Which of these 12 crystals of four elements has a density of 9.98 g/cm³, within 0.20 g/cm³? The density is calculated for one candidate at a time with PBEsol in the unnamed plane-wave code. The mean atomic mass of every candidate is already known and listed below.

| candidate | mean atomic mass (u) |
|---|---|
| CoPt3Si2Ge2 (Pm) | 106 |
| Zr4In2BO (P-3m1) | 78 |
| HfTiTa2O8 (C222) | 60 |
| MgZnAsF (P3m1) | 46 |
| Al4Co3Ni2Ru3 (P2/m) | 59 |
| Ta2WMoN4 (Cm) | 87 |
| Cu2ZnSnSe4 (I-4) | 78 |
| Y3ScPt4Bi4 (P-43m) | 161 |
| In2Co3Cu3Bi2 (Pmm2) | 102 |
| LaY2AlO6 (P3m1) | 44 |
| Bi2SeCl2O (P-4m2) | 97 |
| BaNaNb2O6 (P4/mmm) | 44 |

In earlier results for crystals of four elements, the density was mostly higher where the mean atomic mass was higher. This helps decide which candidate to try.

The search opens with Y3ScPt4Bi4, whose density is 11.13 g/cm³. The last result sits above the target. Next comes CoPt3Si2Ge2, with its lower mean atomic mass of 106 u, and it gives 12.03 g/cm³. The rule of thumb fails for CoPt3Si2Ge2, whose result moved away from the target. The mean atomic mass is clearly not the whole story. Since the result is too high, we turn to Zr4In2BO, which has a lower mean atomic mass (78 u). It gives 7.10 g/cm³. Drawing a straight line through the last two results, the target should lie near a mean atomic mass of 94 u. The closest remaining candidate is Bi2SeCl2O (97 u), which gave 7.18 g/cm³. The value falls short, so we pick In2Co3Cu3Bi2, with a higher mean atomic mass of 102 u. Its result is 10.05 g/cm³. This crystal meets the target, and we stop.